The goal is a minimum direct gap of 2.574 eV for GaAlP2 (P3m1), with a tolerance of 0.007 eV. We vary the strain along [0001] under uniaxial stress and calculate each case with G0W0@PBE in VASP 6.6.1. The crystal structures were relaxed beforehand with PBEsol, a different method from the one used for these values. Only a fixed set of settings can be run: -2, -1, 0, +1 and +2 %.

The first run, at 0 %, gives 2.513 eV. We are below the target so far. To learn which way to go, we calculate at +2 % as well, which gives 2.573 eV. This is within the tolerance of the target, so the search ends after two runs.